### Screening crystals that contain aluminium for a specified minimum direct gap

This experiment searches 12 crystals that contain aluminium for a minimum direct gap of 2.69 eV, with a tolerance of 0.10 eV. The minimum direct gap of each candidate is obtained separately with TASK in GPAW 26.7.0. Before these calculations, all structures were relaxed with PBE.

The candidates with their known mean atomic mass are as follows.

| candidate | mean atomic mass (u) |
|---|---|
| AlGaO3 (Cm) | 29 |
| AlCuS2 (I-42d) | 39 |
| NaAlO2 (Fd-3m) | 20 |
| AlCuTe2 (I-42d) | 86 |
| AlBN2 (P3m1) | 16 |
| NbAlO4 (P-4m2) | 31 |
| AlSb (zinc blende) | 74 |
| GaAlSb2 (R3m) | 85 |
| GaAlN2 (R3m) | 31 |
| Al2S3 (R-3c) | 30 |
| AlCuSe2 (I-42d) | 62 |
| ZnAl2O4 (spinel) | 26 |

Among crystals that contain aluminium, earlier calculations indicate that a higher mean atomic mass usually goes with a smaller minimum direct gap, and the search is guided accordingly.

GaAlSb2 is calculated first, giving a minimum direct gap of 0.92 eV. Too low. Moving to a lower mean atomic mass, the search takes AlCuS2, whose mean atomic mass is 39 u, and obtains 2.76 eV. The crystal sought has thus been found, and the search is complete.